The goal is to find the thickness of a film with (11-20) faces that brings the mean nearest-neighbour distance of Al2O3 (R3m) to 1.740 Å, with a tolerance of 0.001 Å. Each run is a rigid-ion Morse calculation in LAMMPS 22 Jul 2025. In this exercise, calculations are limited to 6, 7.5, 9.1 and 10.6 Å.

The calculation at 9.1 Å comes out at 1.758 Å.

The result is too high, but a single run cannot tell us which way to move. A second run at 10.6 Å gives 1.768 Å.

That moved away from the target. We therefore turn around and try 7.5 Å, which gives 1.752 Å.

This is an improvement, but not yet enough, so we continue to 6 Å and get 1.740 Å.

This lies within the tolerance of the target, so no further runs are needed.